Finding the share of Se replaced by Te that gives NbWSe2S2 (single layer) the wanted lattice parameter a

At which share of Se replaced by Te does the lattice parameter a of NbWSe2S2 (single layer) reach 3.3631 Å, within 0.0040 Å? I ran MACE-MPA-0 calculations in MACE to find out. The settings we could run are 0, 25, 50, 75 and 100 %. Nothing in between was computed.

Starting point 50 %, result 3.3959 Å. The value is above the target, but one run says nothing about the slope. A second run at 25 % gives 3.3615 Å. With 3.3615 Å at 25 %, the target is met. The search took two runs in all.